We want the pressure at which AlIn2Cu3O6 (C2/m) has a band gap of 0.629 eV, to within 0.010 eV. To find it we run PBE in VASP at several settings. Calculations can be done at 0, 3, 6 and 12 GPa, and at no other setting.

Starting point: 6 GPa, which gives 0.706 eV.

That is too high, and a single run does not tell us which way to go, so we make a second run at 3 GPa. It gives 0.627 eV.

This is close enough to the target of 0.629 eV, and the search stops after two runs.